For Mg5ZnO6 (C2/m), the share of Mg replaced by Au is sought at which a lattice parameter b of 3.072 Å is obtained, with a tolerance of 0.004 Å. All runs were carried out with PBEsol in VASP. Only the settings 0, 6.67, 10 and 20 % could be sampled in the runs.

The first calculation, at 0 %, gives 2.987 Å. A value that was too low was obtained at the extreme setting used first, so that only one side of the range was left to be searched. The calculation with 10 % gave 3.045 Å. Since the last step was in the right direction but insufficient, the setting is moved on to 20 %, giving 3.075 Å. The result therefore agrees with the target of 3.072 Å within the tolerance, so no further runs were made. In total, three runs were required.